At which pressure does the density of ScN (rock salt) come to 4.49 g/cm³, within 0.02 g/cm³? rSCAN calculations in VASP were used to find out. Only the settings 0, 5, 10, 15 and 20 GPa were available for runs.

Run one was done at 0 GPa and gave 4.29 g/cm³. Because pressure raises the density, and because the value so far was too low, the search continued with 5 GPa. This run gave 4.39 g/cm³. A straight line through the last two runs reached the target at about 10.0 GPa. The nearest available setting was 10 GPa, which gave 4.48 g/cm³. This satisfied the target value, 4.49 g/cm³, within the tolerance. The search was stopped after three runs.